### Strain along [100] under uniaxial stress and the mean nearest-neighbour distance of TiAg (P4/nmm)

At which strain along [100] under uniaxial stress does the mean nearest-neighbour distance of TiAg (P4/nmm) reach 2.822 Å, within 0.001 Å? PBEsol calculations in VASP answer this. The answer is limited to the computed settings, which are -1.5, -0.75, 0, +0.75 and +1.5 %.

First run: -1.5 %, giving 2.796 Å. The value so far is too low. Since stretching a crystal usually moves its atoms apart, the next run uses 0 %, which gives 2.819 Å.

The change was in the right direction but too small. A run further on, at +1.5 %, gives 2.822 Å. The result lies within the tolerance, and the search stops here.

In the following table, the runs are listed in the order in which they were carried out.

```
strain (%)	mean nearest-neighbour distance (Å)
-1.5	2.796
0	2.819
1.5	2.822
```